Calculations with PET-OMat-S+D3(BJ) in UPET are used to find out which strain along [001] under uniaxial stress brings the mean nearest-neighbour distance of MoTeS (Cm) to 2.506 Å, to within 0.001 Å. Only a fixed set of settings is available for the runs, namely 0, +1.5, +3 and +4.5 %.

The value at +3 %, the first setting tried, is 2.510 Å. At this stage the value is too high. Since stretching a crystal usually moves its atoms apart, the search moved to +1.5 %, and the calculation there gave 2.505 Å. With this value inside the tolerance, the search is finished.